The question addressed is which of 12 crystals that contain nickel has a product of resistivity and mean free path of 8.611 ×10⁻¹⁶ Ω m², within 0.300 ×10⁻¹⁶ Ω m². The product of resistivity and mean free path is calculated one candidate at a time with PBEsol in VASP. The volume per atom of each candidate, as known from earlier calculations, is listed in the following table.

| candidate | structure | volume per atom (Å³) |
|---|---|---|
| TiAlNiCu | P4mm | 12.890 |
| ScNi2Si2 | I4/mmm | 13.571 |
| FeNi2Pt | R-3m | 12.082 |
| LuNi2Si2 | I4/mmm | 14.112 |
| InNi3AgBi | P3m1 | 15.269 |
| Zr2Ni | I4/mcm | 17.695 |
| FeNiIr2 | P-6m2 | 12.468 |
| ZrNi | Cmcm | 16.157 |
| TiNiSi4 | P4/mmm | 14.434 |
| CoNi2Cu | R3m | 10.592 |
| FeNi2 | I4/mmm | 10.634 |
| CoNi2Cu | P2/m | 10.610 |

The selection is guided by a trend seen in earlier results for crystals that contain nickel: where the volume per atom is larger, the product of resistivity and mean free path is mostly larger as well.

A first calculation was made for CoNi2Cu (P2/m), giving 5.859 ×10⁻¹⁶ Ω m².

The value is too low. The search moves to a larger volume per atom. For FeNiIr2, with 12.468 Å³, the result is 6.446 ×10⁻¹⁶ Ω m².

To bring the result up, a candidate with a larger volume per atom is needed. The next calculation is for ScNi2Si2, with a volume per atom of 13.571 Å³, and gives 8.917 ×10⁻¹⁶ Ω m².

From a straight line through the last two points, the target is expected at a volume per atom of about 13.434 Å³. The run was made for TiAlNiCu, whose volume per atom of 12.890 Å³ is closest, giving 8.525 ×10⁻¹⁶ Ω m².

The target of 8.611 ×10⁻¹⁶ Ω m² is met by this crystal, so the search is ended here.